This section asks which biaxial strain in the (001) plane gives RuO2 (rutile) a density of 7.16 g/cm³, within 0.01 g/cm³. Each run is an r2SCAN calculation in VASP. The choice is restricted to the settings -3, -2, -1 and 0 %, since runs are possible at these values only.

We start at 0 %, which gives 7.06 g/cm³. It is well established that stretching a crystal usually lowers its density. With the current value too low, the sensible next choice is -2 %, and it yields 7.25 g/cm³. A linear estimate from the last two results puts the target near -1.1 %. We therefore run at -1 %, the closest available setting, and obtain 7.16 g/cm³. With 7.16 g/cm³ at -1 %, the target of 7.16 g/cm³ is reached, after three runs.